This section searches 9 crystals that contain aluminium for a Young's modulus of 43.6 GPa within 4.0 GPa, calculating one candidate at a time with SevenNet-0 in SevenNet. The following table lists the candidates together with their mean nearest-neighbour distance, taken from earlier calculations.

```
candidate	structure	mean nearest-neighbour distance (Å)
Al2BBiO6	C2	1.64
Al2Cd3O6	R3m	2.05
Al6CuPt2	I4/mmm	2.54
ZrHf4Al3	P-6m2	3.04
Al6Ga2SbP7	Cm	2.39
Al4AsP3	R-3m	2.54
Al5AsP4	I-4m2	2.39
Al3InO6	C2/m	1.84
Zn2AlCuTe4	Aem2	2.60
```

In earlier results for crystals that contain aluminium, the mean nearest-neighbour distance and the Young's modulus mostly move in opposite directions, a larger mean nearest-neighbour distance corresponding to a lower Young's modulus. This trend directs the search.

Al2Cd3O6 is calculated first and gives 54.5 GPa.

The value lies above the target. Choosing a larger mean nearest-neighbour distance, the next candidate is Al5AsP4 at 2.39 Å, giving 87.2 GPa.

Against the expected tendency, Al5AsP4 lies further from the target than the previous candidate. The mean nearest-neighbour distance is thus not the only factor, and the search goes on. Since the value is too high, the search moves to a larger mean nearest-neighbour distance and takes Zn2AlCuTe4 (2.60 Å), which yields 44.3 GPa.

This is the crystal that was looked for, and the search stops here.